**Candidates for a given gap between filled and empty levels from germanium-doped crystals that contain oxygen**

We look for a crystal among 9 germanium-doped crystals that contain oxygen whose gap between filled and empty levels is 5.1 eV, to within 0.2 eV. Each candidate is calculated in turn, using PBEsol in VASP. The candidates and their distances to the site's neighbours, known from earlier calculations, are shown in the table below.

| candidate | crystal structure | defect | mean distance to neighbours (Å) |
|---|---|---|---|
| Hg6Si2O7 | C2/m | Ge-doped, cell of 30 atoms | 1.76 |
| MgZnSnO4 | Imma | Ge-doped, cell of 28 atoms | 1.80 |
| Li2SiO3 | Cmc2_1 | Ge-doped, cell of 36 atoms | 1.77 |
| ScGaBi2O6 | R3 | Ge-doped, cell of 40 atoms | 2.25 |
| SiO2 | P2_12_12_1 | Ge-doped, cell of 24 atoms | 1.74 |
| GaInO3 | R3c | Ge-doped, cell of 40 atoms | 1.95 |
| Al2GaInO6 | Cm | Ge-doped, cell of 30 atoms | 2.06 |
| AlBiO3 | R3c | Ge-doped, cell of 40 atoms | 2.22 |
| AlCuO2 | R-3m | Ge-doped, +0.8% biaxial strain in the (0001) plane, cell of 28 atoms | 1.95 |

The choice of candidates follows a trend seen in earlier results for germanium-doped crystals that contain oxygen. In these, a larger distance to the site's neighbours usually comes with a smaller gap between filled and empty levels.

The calculation for Ge-doped AlBiO3 comes first. It yields 0.5 eV.

The target is higher than this result. A candidate with a smaller distance to the site's neighbours is therefore chosen. Ge-doped Hg6Si2O7, at 1.76 Å, gives 1.4 eV.

Too low, so we move to a smaller distance to the site's neighbours. The candidate is Ge-doped SiO2, at 1.74 Å. The calculation yields 5.1 eV.

This crystal fulfils the target of 5.1 eV. The search is complete.